Picking a candidate from crystals that contain magnesium with a given maximum zone-centre phonon frequency without LO shift

To find which of 16 crystals that contain magnesium has a maximum zone-centre phonon frequency without LO shift of 1410 cm⁻¹ within 50 cm⁻¹, I calculated the maximum zone-centre phonon frequency without LO shift for one candidate at a time with PBEsol in VASP. Here are the candidates with their mean atomic mass, which is known beforehand.

| candidate | mean atomic mass (u) |
|---|---|
| Mg4SnN4 (P-43m) | 30 |
| Li2MgIn (Heusler) | 38 |
| SrMg2Pb (P4/mmm) | 86 |
| CsKMgSe2 (P-4m2) | 71 |
| MgAgP (P4/nmm) | 54 |
| SrMg2Sb2 (P-3m1) | 76 |
| MgNb (CsCl type) | 59 |
| CaMgC2N4 (C2/m) | 18 |
| MgAg2C2O6 (R-3) | 33 |
| CaMgAsBr (Pmm2) | 55 |
| Mg4ZnCdO6 (P2/m) | 31 |
| MgCd5Te6 (P3m1) | 113 |
| Mg2TiO4 (I-42d) | 23 |
| RbMgBO3 (P6_3/mmc) | 28 |
| LiMg2AlSe4 (I-42m) | 50 |
| Mg2GeSnN4 (Pc) | 37 |

A rule of thumb from earlier work on crystals that contain magnesium: where the mean atomic mass is higher, the maximum zone-centre phonon frequency without LO shift is mostly lower. This guides the choice here. I started with MgCd5Te6, which gives 261 cm⁻¹. Too low. A lower mean atomic mass should help, so CaMgAsBr is next, with a mean atomic mass of 55 u, and it gives 338 cm⁻¹. We are below the target, so I chose CaMgC2N4, which has a lower mean atomic mass (18 u). The calculation gives 2107 cm⁻¹. Fitting a straight line to the last two results gives a mean atomic mass of about 33 u. The remaining candidate closest to that is MgAg2C2O6 (33 u), and it comes out at 1385 cm⁻¹. So this crystal is the one, found after four runs.